# Search among crystals that contain selenium for a given band gap

Among 10 crystals that contain selenium, a crystal with a band gap of 2.6 eV ± 0.1 eV is sought. Candidates are calculated one by one with DD-RSH-CAM in the unnamed plane-wave code. The crystal structures were relaxed beforehand with HSE06.

The mean atomic mass of each candidate is already known:

| candidate | structure | mean atomic mass (u) |
|---|---|---|
| GeSe2 | P3_121 | 76.9 |
| Ge3Se5O | P1 | 69.9 |
| Li2ZnSiSe2S2 | C2 | 41.2 |
| ZnCu2SiSe2S2 | C2 | 55.3 |
| Y4Cu4SeS3O4 | I4mm | 53.1 |
| Y4Cu4Se3SO4 | I4mm | 58.9 |
| ZnAu2SiSe2S2 | C2 | 88.7 |
| Ge3Se4O2 | P1 | 62.9 |
| ZnAg2SiSe2S2 | C2 | 66.4 |
| Ga2CuPSeS | C222_1 | 57.5 |

Earlier results for crystals that contain selenium show that those with a higher mean atomic mass mostly have a smaller band gap. This guides the choice of candidates.

First, ZnAg2SiSe2S2 is calculated, giving 2.2 eV. Too low. Moving to a lower mean atomic mass, Y4Cu4Se3SO4 (58.9 u) is calculated next and gives 3.0 eV. A straight line through the last two results puts the target at a mean atomic mass of about 62.7 u. Of the remaining candidates, Ge3Se4O2 comes nearest (62.9 u). It gives 2.6 eV. This meets the target within the tolerance, and the search among the crystals ends here.